Reaching a target density in WO3 (P4/ncc) by varying the strain along [110] under uniaxial stress

Which strain along [110] under uniaxial stress gives WO3 (P4/ncc) a density of 6.825 g/cm³, within 0.030 g/cm³? We find out by calculation with PBEsol in VASP. Only the settings -3, -1.5, 0, +1.5 and +3 % are open to us.

We begin at 0 %. The result is 7.074 g/cm³. At this point the value is too high. A known fact helps here: stretching a crystal usually lowers its density. It points the search toward +1.5 %. The value for +1.5 % is 6.927 g/cm³. Draw a straight line through the last two results. It meets the target near +2.5 %. We run the nearest setting, +3 %, and get 6.827 g/cm³. This meets the target within the tolerance. The search took three runs.